Screening crystals of space group I-42m by formation energy

Using VASP at the PBEsol level, we looked for a crystal among 13 crystals of space group I-42m whose formation energy is −0.5473 eV/atom, within 0.1000 eV/atom, one calculation at a time.

For each candidate, the volume per atom from earlier calculations is as follows:

| candidate | volume per atom (Å³) |
|---|---|
| CdAu2SnTe4 | 32.48 |
| Ba6SiSnO10 | 17.49 |
| Zn2GaAgSe4 | 23.33 |
| TiAl2PbO6 | 9.99 |
| MnCu2SnTe4 | 28.18 |
| BaNa2SiSe4 | 27.40 |
| CdCu2SiTe4 | 27.35 |
| KTi2BiO6 | 11.67 |
| LiAlCd2Se4 | 25.53 |
| LaYGa2O6 | 11.25 |
| Au2HgGeS4 | 22.27 |
| Ga3InSb4 | 30.00 |
| Rb3TaO8 | 16.55 |

For crystals of space group I-42m, earlier results show that a larger volume per atom mostly goes with a higher formation energy. The choice of candidate follows this.

1. The search starts with Rb3TaO8, giving −1.5153 eV/atom.
2. Too low. A larger volume per atom should help, so Zn2GaAgSe4 (23.33 Å³) comes next, giving −0.5329 eV/atom.

At −0.5329 eV/atom, Zn2GaAgSe4 meets the target, and the search needed two runs.